The target is an in-plane stress of 4.8 GPa for AlBN2 (P3m1), within 1.0 GPa, and the setting to find is the biaxial strain in the (0001) plane. The runs used PBEsol in VASP 6.6.1. The available settings for runs are -2, -1, +1 and +2 %, and no others.

Starting at +2 % gives 10.2 GPa.

The value so far is too high. Since more stretching needs more tensile stress, the next run was +1 %, which gave 5.3 GPa.

That is close enough to 4.8 GPa, so no further runs are needed.